### NiRuSiGe (Pmn2_1): the strain along [100] under uniaxial stress at which a target density is reached

The question is at which strain along [100] under uniaxial stress the density of NiRuSiGe (Pmn2_1) reaches 8.147 g/cm³, within 0.006 g/cm³. It is answered by r2SCAN calculations in VASP. Only the settings -3, -2, -1 and 0 % can be used for the runs.

The search is started at −3 %, where 8.184 g/cm³ results. It is known that stretching a crystal usually lowers its density. With the current value too high, the search was therefore moved to −1 %, which gave 8.103 g/cm³. A straight line through the last two runs reaches the target at about −2.1 %. The nearest available setting, −2 %, gives 8.144 g/cm³. The result lies close enough to the target, and no further runs are needed. In total, three runs were made.

A complete list of the runs described above is given in the following table, in order of execution.

| strain (%) | density (g/cm³) |
|---|---|
| −3 | 8.184 |
| −1 | 8.103 |
| −2 | 8.144 |